This search runs through 13 crystals that contain phosphorus to find a maximum zone-centre phonon frequency without LO shift of 362.5 cm⁻¹, allowing 7.0 cm⁻¹. Calculations with PET-MAD-S 1.6+D3(BJ) in UPET 0.3.1 are done for one crystal at a time.

For each candidate, the bulk modulus is already available from previous calculations.

| candidate | bulk modulus (GPa) |
|---|---|
| GaIn2SbP2 (P3m1) | 61 |
| Al2AsP (R3m) | 75 |
| PTeI (P3m1) | 26 |
| In10SbAsP8 (Pm) | 63 |
| Ga6As5P (P3m1) | 69 |
| In5As3P2 (R3m) | 61 |
| Ta2Nb4AsP5 (Imm2) | 170 |
| In3SbAsP (Cm) | 56 |
| CaAlPO (P6_3mc) | 85 |
| SnPI (Cm) | 26 |
| In3SbAsP (P3m1) | 55 |
| Al4GaAsP4 (R3m) | 79 |
| In7Sb4P3 (R3m) | 52 |

The choice is guided by earlier results for crystals that contain phosphorus. In these, a higher bulk modulus mostly accompanies a higher maximum zone-centre phonon frequency without LO shift.

The search starts with CaAlPO, which gives 811.9 cm⁻¹.

The value lies above the target. Next comes PTeI, which has a lower bulk modulus, namely 26 GPa, and gives 323.4 cm⁻¹.

This is too low, so a crystal with a higher bulk modulus is next: In7Sb4P3, with 52 GPa. It gives 320.2 cm⁻¹.

The rule of thumb fails for In7Sb4P3, whose result moved away from the target. The bulk modulus is therefore only a partial guide, and the search continues. Since the value is too low, the search moves to a higher bulk modulus. In10SbAsP8, with 63 GPa, gives 337.0 cm⁻¹.

The last two results, taken on a straight line, point to a bulk modulus near 80 GPa. The next candidate is therefore Al4GaAsP4, at 79 GPa, which gives 484.3 cm⁻¹.

Joining the last two results by a straight line gives a bulk modulus of about 66 GPa for the target. Ga6As5P, whose bulk modulus is 69 GPa, is the nearest remaining choice and gives 361.0 cm⁻¹.

The target was 362.5 cm⁻¹. This crystal meets it within the tolerance, so the search stops here.